### Which of the crystals that contain lithium has the required band gap

The aim is to find, among 13 crystals that contain lithium, one with a band gap of 3.691 eV to within 0.100 eV. Each candidate was calculated in turn with PBEsol in CP2K 2026.2. Relaxation of the structures had been done with r2SCAN ahead of these runs.

Known values of the mean atomic mass for the candidates are as follows.

```
candidate,mean atomic mass (u)
CaLi2Ta2O7 (I4/mmm),44.0
LiBiTeO6 (Imma),48.8
LiScAuSn (F-43m),91.9
Li2ZrWO6 (R3),38.5
LiNb2AlO6 (Pmm2),31.6
LiPd2Ge (Heusler),73.1
Li2CN2 (I4/mmm),10.8
NaLiTaNbO6 (R3),40.0
NaLiMg2F6 (Amm2),19.3
Li3YBr6 (Fm-3m),58.9
Li3PdOs3O8 (R-3m),55.1
NaLiTa2O6 (Amm2),48.8
Li7SbO6 (R3),19.0
```

Going by earlier results for crystals that contain lithium, candidates with a higher mean atomic mass should mostly have a smaller band gap, so the choice is made on that basis.

The first candidate is LiPd2Ge, with a band gap of 0.000 eV.

That is too low, so next is a crystal with a lower mean atomic mass: LiNb2AlO6, at 31.6 u. It gives 0.000 eV.

Below the target, hence a lower mean atomic mass: Li2CN2, with 10.8 u, gives 3.691 eV.

This meets the target of 3.691 eV, so it is the crystal in question.